Searching among crystals of three elements for a target effective hole mass

Here the question was which of 11 crystals of three elements reaches an effective hole mass of 1.87 mₑ, to within 0.04 mₑ. The candidates were done one after another with WC in SIESTA. From earlier calculations, the band gap of each candidate is already known:

```
candidate  structure  band gap (eV)
Zn3CdO4         Amm2          0.395
LuScO3          P3m1          3.561
Al4SbP3           Cm          0.621
LaTaO4          P2/c          3.811
BaTiO3           R3m          2.178
Ga5AsP4        I-4m2          1.420
ScInN2          C2/c          1.607
SnPb5Te6        C2/m          0.467
YIn2N3         P-3m1          0.797
Al5Sb4P         Imm2          0.710
Sc5In2N7        R-3m          0.708
```

A helpful pattern from earlier work on crystals of three elements is that those with a larger band gap mostly have a larger effective hole mass. We can use that to decide which candidate to try. The search begins with YIn2N3. Its effective hole mass is 0.61 mₑ. Too low, so the next choice is a crystal whose band gap is larger. That is LaTaO4, at 3.811 eV, and it comes out at 1.86 mₑ. This crystal is the answer, since its result is within the tolerance of the target.